# Selection among crystals of space group P2_1/c by density

Among 11 crystals of space group P2_1/c, we seek one with a density of 5.93 g/cm³ within 0.20 g/cm³. The density is calculated for one candidate at a time with PBEsol in GPAW 26.7.0.

For every candidate, the mean atomic mass is available beforehand and is summarized in the table.

| candidate | mean atomic mass (u) |
|---|---|
| TaNbO4 | 56 |
| HfSnO4 | 60 |
| PbS2O5 | 44 |
| TiSe2O6 | 34 |
| CoCuTe4 | 105 |
| RbBSe3 | 67 |
| ZrSnO4 | 46 |
| Al9Pt2 | 58 |
| ScOF | 27 |
| TiSnO4 | 38 |
| TaFeO4 | 50 |

Among crystals of space group P2_1/c, previous calculations indicate that a higher mean atomic mass generally accompanies a higher density, and the selection is made accordingly.

Calculation of the density of TiSe2O6, the first candidate, gives 3.96 g/cm³. This result is too low, so a crystal with a higher mean atomic mass is chosen next: Al9Pt2, with a mean atomic mass of 58 u. It gives 5.84 g/cm³. Its result meets the target of 5.93 g/cm³, so this is the crystal that was looked for.